We look for the strain along [100] under uniaxial stress at which the uniaxial stress of SrPt2As2 (P4/nmm) equals 0.985 GPa, allowing a tolerance of 0.100 GPa. The answer comes from calculations with PBE in VASP. For this question, results exist at -1.5, -0.75, +0.75 and +1.5 % only.

Run one is made at -1.5 %. It gives -0.935 GPa. The value so far is too low. Since more stretching needs more tensile stress, the next setting to try is -0.75 %, which gives -0.465 GPa. A linear estimate from the last two results puts the target near +1.56 %. We run the closest available setting, +1.5 %, and obtain 1.010 GPa. This is close enough to 0.985 GPa to stop, after three runs in total.